## Locating a target Young's modulus within crystals of space group P-3m1

The question is which of 15 crystals of space group P-3m1 has a Young's modulus equal to 30.1 GPa to within 7.0 GPa. Candidates are calculated one after another with r2SCAN, using the unnamed code.

Table: volume per atom of each candidate, taken from earlier calculations.

| candidate | volume per atom (Å³) |
|---|---|
| AlGaCu2O4 | 10.4 |
| LuGa2InO6 | 11.7 |
| Ba3ZrPb2O9 | 15.4 |
| ScAlCu2O4 | 11.3 |
| Mg3As2 | 21.2 |
| BaCd2As2 | 27.7 |
| ZrHf2CN2 | 12.1 |
| LaMg2Ge2 | 25.1 |
| BaSrO2 | 18.7 |
| Cs2PdC2 | 29.5 |
| Lu2O3 | 12.7 |
| Ta2NbP3 | 16.1 |
| BaCd2P2 | 25.7 |
| LaLuAl2O6 | 12.4 |
| LaSi2Ge2 | 21.7 |

Among crystals of space group P-3m1, a larger volume per atom has mostly gone with a lower Young's modulus in earlier results. The next candidate is chosen on this basis.

For Lu2O3, the first crystal calculated, the Young's modulus comes out as 134.8 GPa.

Since the value exceeds the target, the search moves to a larger volume per atom. BaSrO2, at 18.7 Å³, gives 98.1 GPa.

The value is too high. LaSi2Ge2, with its larger volume per atom of 21.7 Å³, is calculated next and yields 78.0 GPa.

Linear estimate: target at volume per atom ≈ 28.8 Å³. Nearest remaining candidate: Cs2PdC2, volume per atom 29.5 Å³. Result: 32.7 GPa.

This crystal meets the criterion, which concludes the search.